At which strain along [010] under uniaxial stress does the uniaxial stress of Sr2CuO3 (Immm) reach 1.9 GPa, within 0.2 GPa? We answer this with SevenNet-0 calculations in SevenNet 0.13.0. Runs can be performed at -1.5, -0.75, +0.75 and +1.5 %, but not at any intermediate setting.

At -0.75 %, the first result is -1.0 GPa.

Because more stretching needs more tensile stress, a value that is too low points toward +1.5 %. That run gives 2.0 GPa. This lies within the tolerance, which completes the search.